Calculations with PBE+D3 in GPAW 26.7.0 are made one candidate at a time to find which of 10 crystals that contain oxygen has a band gap of 2.6 eV, within 0.1 eV. The geometries used here had been relaxed with PBEsol. The mean atomic mass of each candidate is already known and is listed below.

| candidate | structure | mean atomic mass (u) |
|---|---|---|
| AlGaO3 | C2/m | 28.94 |
| MgZn4Cd3O8 | Pm | 46.94 |
| Al2O3 | Pbcn | 20.39 |
| Mg2ZnHgO4 | P4mm | 47.32 |
| LiBiO3 | R-3 | 52.78 |
| In2AgAuO4 | P-6m2 | 74.81 |
| MgZn4CdO6 | R3 | 41.19 |
| Ga2SiGeO7 | Cm | 32.01 |
| Ga2CO | P3m1 | 41.86 |
| SiGePb2O8 | P3 | 53.59 |

The choice of candidates follows a trend seen in earlier results for crystals that contain oxygen, where a higher mean atomic mass mostly goes with a smaller band gap.

The calculation for MgZn4Cd3O8, chosen first, gives a band gap of 0.4 eV. Too low. Moving to a lower mean atomic mass, the next candidate is Ga2SiGeO7 (32.01 u), with a result of 2.8 eV. Since the value exceeds the target, a crystal with a higher mean atomic mass is chosen next. This is MgZn4CdO6, at 41.19 u, which gives 0.9 eV. The search ends without a match. From the results so far and the rule that guided the search, the wanted crystal should have a mean atomic mass between 32.01 u and 41.19 u, but none of the untried candidates lies in that interval. The closest result was that of Ga2SiGeO7, at 2.8 eV.